The search covers 9 crystals that contain strontium and seeks a minimum direct gap of 0.97 eV, within 0.10 eV. The minimum direct gap of each candidate is calculated separately with rev-vdW-DF2 in VASP 6.6.1.

Earlier calculations give the formation energy of each candidate, listed in the following table.

\begin{tabular}{lrr}
\hline
candidate & structure & formation energy (eV/atom) \\
\hline
SrSiS2F2 & Pmn2\_1 & -2.0739 \\
Sr2Bi2Se5 & P-3m1 & -1.1371 \\
SrSnCO & P3m1 & -0.8442 \\
SrMgI4 & R-3m & -1.4838 \\
Sr2TaBiO6 & Pmm2 & -2.6142 \\
SrSnO2 & P4mm & -2.1247 \\
SrSnF4 & P4/nmm & -3.2073 \\
SrGeCl4 & P4/nmm & -1.7286 \\
Sr2Pb2SO3 & Fmm2 & -1.8264 \\
\hline
\end{tabular}

Within crystals that contain strontium, earlier results link a higher formation energy to a smaller value of minimum direct gap in most cases. The candidates are chosen accordingly.

1. For SrSnF4, the first candidate, the calculation gives 3.65 eV.
2. To bring the value down, the next candidate is SrMgI4, with a higher formation energy of -1.4838 eV/atom. Its result is 2.10 eV.
3. This result is too high, so the next candidate has a higher formation energy: SrSnCO, with -0.8442 eV/atom. It gives 0.55 eV.
4. A straight line through the last two results places the target at a formation energy of about -1.0175 eV/atom. Of the remaining candidates, Sr2Bi2Se5 comes closest with -1.1371 eV/atom, and it gives 0.58 eV.

After four runs, the search is closed without a result. The rule used to guide it, combined with the values found, requires a formation energy between -1.4838 eV/atom and -1.1371 eV/atom, and none of the candidates not yet tried lies in that range. Of the crystals computed, Sr2Bi2Se5 came closest, with 0.58 eV.